Na2SrGeS4 (I-42m): strain along [001] under uniaxial stress required for a given minimum direct gap

This report covers a search for the strain along [001] under uniaxial stress that gives Na2SrGeS4 (I-42m) a minimum direct gap of 2.892 eV within 0.004 eV, based on r2SCAN+D3(BJ) calculations in GPAW. The crystal structures were relaxed with r2SCAN beforehand. Calculations are restricted to the settings -3, -1.5, 0, +1.5 and +3 %.

Run 1 at -3 %: 2.997 eV. Setting 0 % was chosen next. The first run, at the end of the available range, had given a value above the target, which leaves only settings on one side. The run with 0 % gives 2.930 eV.

A straight line through the two latest points meets the target near +1.7 %, so +1.5 % is chosen. Result: 2.904 eV. Correct direction, insufficient step. Continuing to +3 % gives 2.883 eV. The search stops here without a result inside the tolerance. The target, 2.892 eV, falls between the values from the neighbouring settings +1.5 % and +3 %. Setting +3 % gives the closest value, 2.883 eV. By linear interpolation, the target would be reached at about +2.4 %.

The following table records each of the runs above in the sequence in which they were made.

```
strain (%)  minimum direct gap (eV)
-3                            2.997
0                             2.930
1.5                           2.904
3                             2.883
```